### Finding the pressure that gives MgAlNi6C2 (P4/mmm) a desired volume per atom

For MgAlNi6C2 (P4/mmm), we searched for the pressure that brings the volume per atom to 10.08 Å³, allowing a deviation of 0.03 Å³, using AM05 as implemented in VASP. Runs are available at 0, 5, 10 and 15 GPa and at no other settings.

A first run at 0 GPa returns 10.53 Å³. The value so far is too high. Since pressure lowers the volume per atom, the next run moved to 10 GPa, which gave 10.08 Å³. The result falls within the tolerance, so this setting is the one we keep.